### On the biaxial strain in the (100) plane required for a prescribed mean nearest-neighbour distance of Ta2NbN3 (Pmc2_1)

For Ta2NbN3 (Pmc2_1), the biaxial strain in the (100) plane is sought at which the mean nearest-neighbour distance comes to 2.0862 Å, with a tolerance of 0.0008 Å. The runs are PET-OMat-S calculations performed in UPET 0.3.1. Within the present scheme, calculations are possible exclusively at 0, +0.5, +1 and +1.5 %.

A first calculation at +1 % gives 2.0967 Å. The current value is too high. It is known that stretching a crystal usually moves its atoms apart. The search therefore moves to +0.5 %, which yields 2.0911 Å. The straight line through the two most recent results meets the target at roughly +0.06 %. At 0 %, the nearest setting that can be used, the calculation gives 2.0857 Å. With this result inside the tolerance, the search ends.